### Finding the biaxial strain in the (001) plane that gives Hf4Co7Ge6 (Im-3m) a chosen density

Calculations with PBE in VASP seek the biaxial strain in the (001) plane at which the density of Hf4Co7Ge6 (Im-3m) equals 11.15 g/cm³, within 0.03 g/cm³. The possible settings are -4.5, -3, -1.5 and 0 %. Values between them were not calculated.

A first calculation at -4.5 % yields 11.36 g/cm³. So far the value was too high. The search moved to -1.5 % because stretching a crystal usually lowers its density. This run gave 10.97 g/cm³.

A linear estimate from the last two runs puts the target near -2.9 %. The closest setting is -3 %, which gives 11.16 g/cm³. The value is within the tolerance of the target, so the search stopped.